This search looks for the biaxial strain in the (0001) plane at which InCo3BiS2 (R-3m) reaches a density of 8.95 g/cm³, within 0.04 g/cm³. I ran the calculations with PBEsol in VASP. Only the settings -3, -1.5, 0, +1.5 and +3 % are open to me for calculations.

I started at 0 % and obtained 8.59 g/cm³. The value so far is too low. Since stretching a crystal usually lowers its density, I moved to -3 %, which gave 8.96 g/cm³. The result lies within the tolerance of the target, so no further runs are needed.